The question here is which pressure brings the mean nearest-neighbour distance of Rb2S (antifluorite) to 3.015 Å within 0.010 Å. It is answered with LDA calculations in VASP 6.6.1. At settings other than 0, 2, 4, 6 and 8 GPa, no runs could be done.

Starting at 0 GPa gives a value of 3.262 Å. Up to this point the value was too high. It is known that pressure usually brings the atoms closer together, so the search moved to 2 GPa and obtained 3.176 Å. A linear estimate based on the last two runs points to about 5.7 GPa. We therefore run at 6 GPa, the closest available setting, and obtain 3.063 Å. A linear estimate from the last two runs puts the target at about 7.7 GPa, so the next run is at 8 GPa, the nearest setting available. It gives 3.021 Å. The difference from the target is within the tolerance, and the search was complete after four runs.